## A search over crystals that contain gallium for a chosen minimum direct gap

Our goal is a crystal with a minimum direct gap of 1.632 eV, within 0.100 eV, among 11 crystals that contain gallium. With PW91 in GPAW, we calculate one candidate at a time until we find one. All calculations start from structures that were relaxed with PBE in a previous step. For each candidate we already know the mean atomic mass, as listed below.

\begin{tabular}{lr}
\hline
candidate & mean atomic mass (u) \\
\hline
Ga2AsP (P-4m2) & 61 \\
VGaSb4S10 (Cm) & 58 \\
GaN (zinc blende) & 42 \\
YGa4InN6 (Cm) & 47 \\
AlGaInN3 (Cm) & 42 \\
GaAlN2 (Cm) & 31 \\
GaInAsP (Pmn2\_1) & 73 \\
LuGaO3 (R-3) & 59 \\
Al5Ga2BN8 (P3m1) & 25 \\
YAlGa4N6 (P3m1) & 40 \\
ScAl2GaN4 (Cm) & 28 \\
\hline
\end{tabular}

Earlier results for crystals that contain gallium show that those with a higher mean atomic mass mostly have a smaller minimum direct gap, and we use this to guide the choice of candidates.

As a first candidate we take YGa4InN6, which gives 1.427 eV. Too low. A crystal with a lower mean atomic mass should bring us closer, so we try GaN with 42 u, which gives 1.654 eV. With this result the search is over, because this crystal is the one being sought.